Using r2SCAN+rVV10 in VASP 6.6.1, we calculate the density of states near the Fermi level of 10 crystals of space group Cmmm one at a time until one comes to 0.284 states/eV per atom, within 0.040 states/eV per atom. The calculations start from structures that had already been relaxed with r2SCAN.

Each candidate comes with a known mean atomic mass, as listed below.

<table>
<tr><th>candidate</th><th>mean atomic mass (u)</th></tr>
<tr><td>Y3HfN4</td><td>63</td></tr>
<tr><td>Y3TiN4</td><td>46</td></tr>
<tr><td>HfWSi4</td><td>79</td></tr>
<tr><td>Y3ZrN4</td><td>52</td></tr>
<tr><td>VWSi4</td><td>58</td></tr>
<tr><td>Hg4TeSe3</td><td>146</td></tr>
<tr><td>TaSi</td><td>105</td></tr>
<tr><td>PtIr</td><td>194</td></tr>
<tr><td>AgIr</td><td>150</td></tr>
<tr><td>YScGa2N4</td><td>41</td></tr>
</table>

To choose the next candidate, we rely on a trend seen in earlier results for crystals of space group Cmmm: a higher mean atomic mass mostly comes with a higher density of states near the Fermi level.

For the first candidate, Y3TiN4, the calculation gives 0.202 states/eV per atom.

Since this falls short, the next candidate should have a higher mean atomic mass. We take VWSi4, with 58 u, and get 0.307 states/eV per atom.

This is the crystal we were looking for, and the search ends here.